Using LAMMPS at the Stillinger-Weber level, we search for the strain along the line at right angles to a shortest lattice vector under uniaxial stress at which the mean nearest-neighbour distance of Mo2Se3S (single layer) equals 2.4755 Å within 0.0009 Å. The available runs are restricted to settings of -1, 0, +1 and +2 %.

A first calculation is made at 0 %, giving 2.4633 Å. The value obtained so far is too low. Since stretching a crystal usually moves its atoms apart, the next run used +1 %, which gave 2.4693 Å. The straight line through the preceding two runs meets the target at roughly +2.0 %. At the nearest available setting, +2 %, the result is 2.4750 Å. The result agrees with the target of 2.4755 Å within the tolerance, which concludes the search.